We search 15 films that contain phosphorus for an ionisation energy of 5.004 eV, with a tolerance of 0.100 eV. Candidates are calculated one by one using r2SCAN in the unnamed code.

Earlier calculations give the mean nearest-neighbour distance for every candidate. These values are collected in the following table.

```
candidate          crystal structure    film  mean nearest-neighbour distance (Å)
Ga2PN(11-20)                    P3m1   5.3 Å                                 2.00
CuP2(110)                     P2_1/c   3.5 Å                                 2.23
SrCaZn4P4(010)                  C2/m   6.0 Å                                 2.49
Sr2Au2AsP(11-20)               P-6m2   4.4 Å                                 2.64
Ca2PN3(001)                     Cmce   5.6 Å                                 1.86
CdGeAsP(11-20)                   R3m   4.1 Å                                 2.36
Sr2ZnAsP(110)                 Cmc2_1  12.2 Å                                 2.63
Ta2AsP(11-20)                  P-6m2   6.6 Å                                 2.49
Al2GaIn2P5(11-20)                R3m   4.0 Å                                 2.33
Al3As2P(11-20)                  P3m1   7.9 Å                                 2.38
ThAgPO(100)                   P4/nmm   9.9 Å                                 2.44
Ca4P2O(100)                   I4/mmm   9.0 Å                                 2.52
Al2SbP(11-20)                   P3m1  14.3 Å                                 2.43
Al4GaAs4P(11-20)                 R3m   8.0 Å                                 2.40
GaInAsP(010)                      Cm   4.1 Å                                 2.37
```

Earlier results for films that contain phosphorus show that those with a larger mean nearest-neighbour distance mostly have a lower ionisation energy. This guides the choice of the next candidate.

The first candidate is Al2GaIn2P5(11-20). Its ionisation energy comes out as 5.959 eV.

The value is too high. Ca4P2O(100), with a larger mean nearest-neighbour distance of 2.52 Å, comes next and gives 3.024 eV.

The last two results, joined by a straight line, point to a mean nearest-neighbour distance near 2.39 Å. Running Al4GaAs4P(11-20), whose mean nearest-neighbour distance of 2.40 Å is the nearest among those left, gives 5.622 eV.

A straight line through the last two results puts the target at a mean nearest-neighbour distance of about 2.43 Å. Of those left, Al2SbP(11-20) comes nearest (2.43 Å), and it gives 4.941 eV.

The search ends with this crystal, which meets the target after four runs.